The search covers 12 crystals that contain zinc. Target: a shear modulus of 39.21 GPa, within 2.00 GPa. Each candidate is calculated in turn, with MACE-MPA-0 in MACE. Each candidate has a formation energy from earlier calculations. These are listed below.

```
candidate,structure,formation energy (eV/atom)
Zn6Te5S,P31m,-0.535
Zn2InAgSe4,Cm,-0.546
Zn3N2O8,P2_1/c,-0.680
MgZnSn2Sb4,I-4,-0.089
Zn3Ni3Sn2,Pmm2,-0.058
ZnBe2CdO4,Pm,-1.954
Mg6ZnCdS8,P-1,-1.183
Zn8SeS6O,F-43m,-0.841
Zn2CdHgS4,Cm,-0.569
MgZn2CdGe2O8,Imm2,-1.787
Mg4Zn3HgTe6Se2,Cm,-0.699
CaMgZnN2,P2/c,-0.636
```

For crystals that contain zinc, formation energy and shear modulus tend to move in opposite directions. Earlier results show a higher formation energy mostly paired with a lower shear modulus. This steers the choice.

The opening candidate, MgZnSn2Sb4, yields 12.45 GPa. The result falls short of the target. So the search moves to a lower formation energy, picking Zn8SeS6O (-0.841 eV/atom). The result is 30.42 GPa. By a linear estimate, the target lies near a formation energy of -1.209 eV/atom. The next candidate is Mg6ZnCdS8 (-1.183 eV/atom), the closest left. It gives 40.13 GPa. This is the crystal sought. The search ends after three runs.